Using PBEsol in VASP 6.6.1, we looked for the biaxial strain in the (001) plane at which the basal-plane lattice thermal conductivity at 300 K of SnO2 (rutile) equals 28.9 W/(m K) to within 0.7 W/(m K). The settings open to us are 0, +1.5, +3 and +4.5 %, and no runs are possible in between.

At +4.5 %, the first calculation yields 17.5 W/(m K). The first run used the setting at the very end of the range, and its result came out too low. That leaves only the settings on one side of it, so the next run used +3 %, which gave 23.8 W/(m K).

A straight line through the last two runs reaches the target at about +1.8 %. The nearest available setting is +1.5 %, and it gives 28.8 W/(m K). The result is within the tolerance, which completes the search after three runs.